# Locating the strain along [110] under uniaxial stress that gives Ba2TiSnO6 (P4mm) a chosen minimum direct gap

The aim is to find the strain along [110] under uniaxial stress at which the minimum direct gap of Ba2TiSnO6 (P4mm) reaches 3.126 eV, to within 0.010 eV. Calculations with PBEsol in GPAW are used for this. Runs can be performed only at -1.5, 0, +1.5 and +3 %.

The search starts at +3 %, which gives 2.917 eV. The first run used a setting at one end of the available range, and its value was too low. Only settings on one side therefore remain, and the next is +1.5 %, which gives 2.973 eV. Drawing a straight line through the last two results gives about -2.6 %, so the next run is at -1.5 %, the nearest setting. It gives 3.120 eV. This is within the tolerance, so the search ends.